Which of the 11 crystals of space group I4mm has a formation energy of -1.35 eV/atom, within 0.07 eV/atom? We calculate the formation energy of one candidate after another with r2SCAN in VASP 6.6.1.

The following table gives the mean nearest-neighbour distance of every candidate, as found in earlier calculations.

\begin{tabular}{lr}
\hline
candidate & mean nearest-neighbour distance (Å) \\
\hline
MgPb2Te2Se & 2.95 \\
SrPd2BiAs & 2.75 \\
ZrHfN2O & 2.02 \\
Ca4BiAs & 3.10 \\
SrPd2GeAs & 2.69 \\
YScInN3 & 2.27 \\
CdCu2SnO4 & 2.05 \\
SnPb4Se2S3 & 2.89 \\
ZrHfPb2O6 & 2.13 \\
InCu2Au2Bi & 2.70 \\
SrPd2SbAs & 2.75 \\
\hline
\end{tabular}

Among crystals of space group I4mm, a larger mean nearest-neighbour distance has mostly gone together with a higher formation energy in earlier results. This trend, which we apply only within crystals of space group I4mm, guides our choice.

For the first candidate, ZrHfPb2O6, the calculation gives -2.80 eV/atom. The value is too low. A larger mean nearest-neighbour distance should help, so we take SrPd2SbAs, whose mean nearest-neighbour distance is 2.75 Å, and obtain -0.82 eV/atom. On a straight line through the last two points, the target corresponds to a mean nearest-neighbour distance of about 2.58 Å. We therefore take SrPd2GeAs, whose mean nearest-neighbour distance of 2.69 Å is the closest left, and obtain -0.81 eV/atom. With SrPd2GeAs, the value moved away from the target instead of towards it, which shows that the mean nearest-neighbour distance is not the only factor. We continue the search. Since the result is above the target, we turn to a crystal with a smaller mean nearest-neighbour distance, namely YScInN3 (2.27 Å). It gives -1.34 eV/atom. This crystal satisfies the target of -1.35 eV/atom, which ends the search.